Determination of the pressure at which SnSiO4 (P2_1/c) attains a target density

The pressure at which the density of SnSiO4 (P2_1/c) reaches 6.170 g/cm³, within 0.010 g/cm³, was sought by calculations at the PET-MAD-S 1.6 level with UPET. Calculations can be performed only at the following settings: 0, 2, 4 and 8 GPa.

At 0 GPa, a value of 5.973 g/cm³ was obtained in the first run. A value that is too low has been obtained up to this point. Since pressure raises the density, the setting 4 GPa is selected next, and the result is 6.076 g/cm³. A linear estimate from the two most recent runs gives about 7.7 GPa. Since 8 GPa is the nearest available setting, it was used. The result was 6.174 g/cm³. The tolerance is met, and the search is concluded with three runs in total.